For NaF (rock salt), which pressure gives a minimum direct gap of 6.663 eV, within 0.030 eV? I find out by running PBEsol calculations in Quantum ESPRESSO 7.5. Keep in mind that the calculations cover just 0, 1.5, 3, 4.5 and 6 GPa. Values in between were not computed.

The first calculation is at 0 GPa. It gives 6.117 eV. My first run already used a setting at one end of the range, and its value came out too low. That leaves only settings on one side, so I try 1.5 GPa next. It gives 6.266 eV.

Drawing a straight line through the last two results, I expect the target near 5.5 GPa. I run the closest available setting, 6 GPa, and get 6.647 eV. That is within the tolerance, which ends the search.